## Protocol: setting the volume per atom of FeGe2 (I4/mcm) through the pressure

Target: a volume per atom of 13.64 Å³ for FeGe2 (I4/mcm), within 0.08 Å³, reached by adjusting the pressure. Method: PBEsol, in GPAW. We can perform runs at 0, 5, 10 and 20 GPa, but at no other settings.

Starting at 10 GPa, the result is 13.04 Å³. So far the result is too low. It is known that pressure lowers the volume per atom. The search therefore continues with 0 GPa, and the calculation returns 13.81 Å³. The runs at 0 GPa and 10 GPa fall on either side of the target, so we try 5 GPa between them and obtain 13.40 Å³. Settings 0 GPa and 5 GPa are adjacent, and their results enclose the target of 13.64 Å³. Both miss it by more than the tolerance. The best available choice is 0 GPa, which gives 13.81 Å³. A straight line between the two points crosses the target near 2.1 GPa.